The question is which of 13 crystals of two elements reaches a minimum direct gap of 3.733 eV, with a tolerance of 0.200 eV. G0W0@PBEsol calculations in VASP test one candidate at a time. Geometries come from a prior relaxation with rev-vdW-DF2.

Already available for each candidate is its mean atomic mass, as follows.

| candidate | structure | mean atomic mass (u) |
|---|---|---|
| WTe2 | P6_3/mmc | 146.35 |
| GeSe | Pnma | 75.80 |
| BN | wurtzite | 12.41 |
| GeS | Pnma | 52.34 |
| CdCl2 | R-3m | 61.10 |
| BN | Fmm2 | 12.41 |
| TlI | Cmcm | 165.64 |
| MoTe2 | P6_3/mmc | 117.05 |
| SnSe | Pnma | 98.84 |
| HgCl2 | R-3m | 90.50 |
| PbBr2 | R-3m | 122.34 |
| GaTe | R3m | 98.66 |
| MoO3 | P2_1/m | 35.99 |

For crystals of two elements, earlier results show that the minimum direct gap is mostly smaller when the mean atomic mass is higher, so the next candidate is chosen with that in mind.

The search starts with BN (wurtzite), which gives 10.178 eV. The result is too high. Next is PbBr2, whose mean atomic mass is higher at 122.34 u, and it gives 3.642 eV. This crystal meets the target within the tolerance, which ends the search.